Among 13 crystals that contain oxygen, we look for one with a Young's modulus of 46 GPa within 9 GPa, calculating candidates one at a time with LDA in CP2K. Earlier calculations give the following values of volume per atom for the candidates.

| candidate | volume per atom (Å³) |
|---|---|
| Al2CdSnO6 (P-3m1) | 11.062 |
| NiO (R-3m) | 8.395 |
| CaHgO2 (R-3m) | 16.498 |
| Al3BiO6 (R3) | 9.799 |
| MgZnO2 (R-3m) | 9.370 |
| YCuO2 (P6_3/mmc) | 14.669 |
| PbTiO3 (cubic perovskite) | 11.714 |
| Ga2InBiO6 (P-3m1) | 12.269 |
| Cs2CdSeSO6 (R3m) | 17.257 |
| ScAlSb2O6 (R3m) | 12.387 |
| ScAlIn2O6 (P-6m2) | 11.610 |
| GeSnO4 (Cmmm) | 10.373 |
| CdO (rock salt) | 12.720 |

For crystals that contain oxygen, earlier results indicate that the Young's modulus is mostly lower where the volume per atom is larger. This guides the choice.

First, Al2CdSnO6 is calculated, giving 123 GPa. Too high. The next candidate has a larger volume per atom: CdO, at 12.720 Å³, gives 141 GPa. Contrary to the rule of thumb, the result moved away from the target with CdO. Factors other than the volume per atom play a role, and we go on. Since the result is too high, we turn to a larger volume per atom and take CaHgO2 (16.498 Å³). It gives 49 GPa. It is thus the crystal sought, identified after three runs.